Screening crystals of space group Pmmm that contain silicon for a target lattice parameter a

This entry follows a search through 10 crystals of space group Pmmm that contain silicon for a lattice parameter a of 3.59 Å, within 0.03 Å. Each candidate is calculated in turn with PBE, using Quantum ESPRESSO. The candidates and their known values of mean atomic mass are listed below.

| candidate | mean atomic mass (u) |
|---|---|
| HfTiSiGe | 81.77 |
| HfSi2SnO8 | 40.11 |
| Cr3SiO8 | 26.01 |
| HfTi3Si4 | 54.30 |
| Ti3NbSi2Ge2 | 54.74 |
| SiGe2SnO8 | 35.00 |
| TiTaSi2 | 71.25 |
| TiNbSi2 | 49.24 |
| HfTiSi2 | 70.63 |
| TiSi2SnO8 | 29.23 |

The choice is guided by earlier results for crystals of space group Pmmm that contain silicon, where the lattice parameter a is mostly larger when the mean atomic mass is higher.

The first candidate is SiGe2SnO8, with a lattice parameter a of 2.94 Å. That is too low, so next comes a crystal with a higher mean atomic mass: HfTiSi2, at 70.63 u. It gives 3.77 Å. That is too high, so next comes a crystal with a lower mean atomic mass: Ti3NbSi2Ge2, at 54.74 u. It gives 3.64 Å. A linear estimate from the last two results points to a mean atomic mass of about 48.63 u. The closest remaining candidate is TiNbSi2, at 49.24 u, and it gives 3.58 Å. So this is the crystal we were looking for.